Screening crystals that contain selenium by minimum direct gap

I searched 11 crystals that contain selenium for a minimum direct gap of 0.86 eV, allowing 0.07 eV either way, calculating one candidate at a time with rVV10 in Quantum ESPRESSO.

The table below gives the known mean atomic mass of every candidate.

| candidate | structure | mean atomic mass (u) |
|---|---|---|
| GeBi2Se4 | R3m | 115.21 |
| W2Te3Se | P3m1 | 138.24 |
| Sn2SeS3 | P3m1 | 68.76 |
| Se2C | rutile | 56.65 |
| CdSe | wurtzite | 95.69 |
| WSeS | P-3m1 | 98.29 |
| Cd2AsPSe6 | R3 | 80.45 |
| PbSeO3 | P2_1/m | 66.83 |
| GeSe2 | I-42d | 76.86 |
| PbSe | rock salt | 143.09 |
| Ge4TeSeS2 | Pm | 70.15 |

In my earlier results for crystals that contain selenium, those with a higher mean atomic mass mostly have a smaller minimum direct gap. I used this to guide the choice, but only within crystals that contain selenium.

The search began with GeSe2, which gave a minimum direct gap of 1.17 eV.

That is too high, so I moved to a crystal with a higher mean atomic mass: Cd2AsPSe6, at 80.45 u. It gave 0.82 eV.

That matches the target of 0.86 eV within the tolerance, which makes this crystal the one sought. The search took two runs.